For BaTe (rock salt), the share of Ba replaced by Sr that gives a volume per atom of 40.8 Å³, within 0.3 Å³, is sought here with LDA in GPAW 26.7.0. Calculations can be carried out only at the following settings: 0, 25, 50, 75 and 100 %.

At 100 %, the first run gives 34.7 Å³. With the first run at the end of the available range and its result too low, all remaining candidates lie on one side. 50 % is tried next and gives 37.9 Å³.

A straight line through the last two runs reaches the target at about 5 %. The nearest available setting is 0 %, which gives 40.6 Å³. This is within the tolerance of the target, and the search ends.

For reference, the complete set of runs is collected here in the order they were made.

```json
[
  {"share replaced (%)": 100, "volume per atom (Å³)": 34.7},
  {"share replaced (%)": 50, "volume per atom (Å³)": 37.9},
  {"share replaced (%)": 0, "volume per atom (Å³)": 40.6}
]
```